Screening single layers by electron affinity

There are 11 single layers to choose from, and the aim is an electron affinity of 5.06 eV, within 0.07 eV. Each candidate's electron affinity is computed separately at the rSCAN level in VASP 6.6.1. The crystal structures had previously been relaxed with r2SCAN.

Earlier calculations give the band gap of each candidate, as listed in the table below.

| candidate | band gap (eV) |
|---|---|
| Bi2Sb4Se9 | 0.752 |
| Zn3SiPb2Cl18 | 1.836 |
| BiTeCl | 2.134 |
| ZnSiCl6 | 4.376 |
| ZrSn2S6 | 1.323 |
| Bi2Sb4Te9 | 0.905 |
| ZrSn2Se5S | 0.703 |
| SbBrO | 2.019 |
| GaIn5Te6 | 1.697 |
| BiSbBr2O2 | 2.100 |
| ZrSn2Se6 | 0.611 |

Among single layers, a larger band gap has generally gone together with a smaller electron affinity in earlier results. The search makes use of this.

The first candidate is GaIn5Te6, whose electron affinity comes out at 3.94 eV.

As the result falls short of the target, the next candidate should have a smaller band gap. ZrSn2Se6, with 0.611 eV, yields 5.68 eV.

Of the candidates not yet calculated, Bi2Sb4Te9, with a band gap of 0.905 eV, lies nearest to the linear estimate of 0.998 eV. It gives 4.41 eV.

Joining the last two results by a straight line suggests a band gap near 0.755 eV. Among those left, Bi2Sb4Se9 (0.752 eV) is the nearest and gives 5.03 eV.

The target of 5.06 eV is matched to within the tolerance, and the search among the crystals stops here.